### Matching a wanted longitudinal speed of sound across crystals that contain titanium

The question here is which of 14 crystals that contain titanium has a longitudinal speed of sound of 7.71 km/s, within 0.10 km/s. The longitudinal speed of sound is calculated for one candidate at a time with SevenNet-0+D3(BJ) in SevenNet. The mean atomic mass of every candidate is already known and is listed in the table below.

<table>
<tr><th>candidate</th><th>structure</th><th>mean atomic mass (u)</th></tr>
<tr><td>TiSiO4</td><td>F222</td><td>23.3</td></tr>
<tr><td>Ti2SiGeO8</td><td>Imm2</td><td>27.0</td></tr>
<tr><td>Hf2TiSnO8</td><td>Immm</td><td>54.3</td></tr>
<tr><td>BaSrHfTiO6</td><td>Pmmm</td><td>54.7</td></tr>
<tr><td>TiSiO4</td><td>F-43m</td><td>23.3</td></tr>
<tr><td>LiTi2BiO6</td><td>P4/mmm</td><td>40.8</td></tr>
<tr><td>TiSiO4</td><td>R-3m</td><td>23.3</td></tr>
<tr><td>Ti5SiN8</td><td>F-43m</td><td>27.1</td></tr>
<tr><td>Sr4ZrTi3O12</td><td>Im-3m</td><td>38.9</td></tr>
<tr><td>TiO2</td><td>I4_1/amd</td><td>26.6</td></tr>
<tr><td>Mg2TiSiO6</td><td>R3</td><td>22.1</td></tr>
<tr><td>Hf3TiSe8</td><td>P1</td><td>101.3</td></tr>
<tr><td>TiNiGe</td><td>half-Heusler</td><td>59.7</td></tr>
<tr><td>TiNiSi</td><td>half-Heusler</td><td>44.9</td></tr>
</table>

Earlier results for crystals that contain titanium indicate that a higher mean atomic mass mostly goes with a lower longitudinal speed of sound, and the workflow uses this to choose among the candidates.

The search starts with Hf2TiSnO8, and the calculation gives 6.49 km/s.

This is too low, so the next candidate should have a lower mean atomic mass. The choice is Sr4ZrTi3O12, whose mean atomic mass is 38.9 u, and it gives 7.72 km/s.

The result matches the target of 7.71 km/s within the tolerance, so the search stops with this crystal.